The pressure at which the volume per atom of Li2AuGe (F-43m) reaches 14.65 Å³, within 0.04 Å³, is sought by calculations with PBE in GPAW. No settings other than 0, 1.5, 3 and 4.5 GPa can be used for runs.

The search is started at 0 GPa, where 15.29 Å³ is obtained. The value obtained so far is too high. Since pressure lowers the volume per atom, 3 GPa was run next, and 14.66 Å³ was obtained. The result is close enough to 14.65 Å³, so the search is ended. In total, two runs were made.